### Tuning the lattice parameter c of GeC (wurtzite) by pressure

The question here is which pressure gives GeC (wurtzite) a lattice parameter c of 5.27 Å, within 0.01 Å, and we settled it with PBEsol calculations in GPAW. Calculations are available only at 0, 1.5, 3 and 4.5 GPa, so the answer is limited to these settings.

Starting at 0 GPa, we obtain 5.31 Å.

So far the result is too high. Because pressure usually shortens the lattice parameters, the search continued with 1.5 GPa and obtained 5.30 Å.

Since the value moved toward the target without reaching it, we went on to 4.5 GPa, which yields 5.27 Å.

The result falls within the tolerance, so no further runs are needed. In total the search took three runs.